Finding the biaxial strain in the (001) plane that gives TaSbO5 (Pm) a desired band gap

For TaSbO5 (Pm), the biaxial strain in the (001) plane is sought at which its band gap comes to 3.583 eV, within 0.020 eV, by means of HSE06@PBE calculations performed with GPAW. The calculations start from crystal structures that had already been relaxed with PBEsol. Calculations are available only at -4.5, -3, -1.5 and 0 %, so the answer can be given only in terms of these settings.

Starting at 0 %, the first run returns 3.039 eV. The opening run used a setting at the limit of the range, and its value turned out to be too low. This left only one side of the range open, so the search moved on to -1.5 %, where the value was 3.348 eV. A linear estimate from the two latest runs gives about -2.6 % for the target, and the nearest available setting, -3 %, produces 3.583 eV. Since this agrees with the target of 3.583 eV within the tolerance, no further runs are needed.

For reference, the table that follows lists every run discussed so far, arranged in the sequence in which it was performed.

```
strain (%)  band gap (eV)
0                   3.039
-1.5                3.348
-3                  3.583
```